The question is which of 11 crystals of two elements reaches a band gap of 4.08 eV within 0.20 eV. Each candidate gets its own TPSS calculation in VASP 6.6.1. The geometries come from an earlier relaxation with PBE. The candidates and their mean atomic masses, which are already known:

\begin{tabular}{lrr}
\hline
candidate & structure & mean atomic mass (u) \\
\hline
OsMo3 & Pm-3n & 119.52 \\
Ta2O5 & Pbam & 63.13 \\
ZnS & zinc blende & 48.72 \\
NbC & WC type & 52.46 \\
MgF2 & rutile & 20.77 \\
CuO & P4\_2/mmc & 39.77 \\
WC & WC type & 97.93 \\
PbBi & WC type & 208.09 \\
ZrO2 & I4\_1/amd & 41.07 \\
Si3N4 & I-43d & 20.04 \\
TiO2 & P6\_222 & 26.62 \\
\hline
\end{tabular}

The choice is guided by earlier results for crystals of two elements, where a higher mean atomic mass has mostly come with a smaller band gap.

My first calculation is for Ta2O5. The result is 3.03 eV. To bring the value up I go to a lower mean atomic mass: ZrO2 at 41.07 u gives 4.02 eV. The result is close enough to 4.08 eV, which makes this the crystal I was after.